The search looks among 8 films with (0001) faces for one with a surface energy of 0.83 J/m², within 0.08 J/m². Each candidate is calculated in turn with LDA in VASP 6.6.1. The mean nearest-neighbour distance of every candidate is known from earlier calculations. It is listed in the following table.

| candidate | crystal structure | film | mean nearest-neighbour distance (Å) |
|---|---|---|---|
| Si3N4(0001) | P6_3/m | 7.2 Å | 1.673 |
| Sb(0001) | R-3m | 18.4 Å | 2.913 |
| Pb(0001) | hcp | 11.7 Å | 3.367 |
| La3Sc(0001) | P6_3/mmc | 14.2 Å | 3.365 |
| TaSi(0001) | P6_3/mmc | 4.9 Å | 2.499 |
| Fe3Ge(0001) | P6_3/mmc | 6.1 Å | 2.437 |
| MoSi2(0001) | P6_222 | 6.6 Å | 2.501 |
| Gd2O3(0001) | P-3m1 | 17.3 Å | 2.281 |

The search was guided by earlier results for films with (0001) faces. In these, the surface energy is mostly lower where the mean nearest-neighbour distance is larger. The first candidate is Si3N4(0001). Its surface energy is 3.14 J/m². The result is above the target. So the next candidate has a larger mean nearest-neighbour distance: Sb(0001), at 2.913 Å. It gives 0.36 J/m². A straight line through the two latest results points to a mean nearest-neighbour distance near 2.703 Å. MoSi2(0001) has a mean nearest-neighbour distance of 2.501 Å, the closest among those left. The result is 2.39 J/m². Of the values computed in three runs, the one for Sb(0001) (0.36 J/m²) came closest. By those results and the search rule, the wanted crystal should have a mean nearest-neighbour distance between 2.501 Å and 2.913 Å. No untried candidate falls there, so the search ends without a result.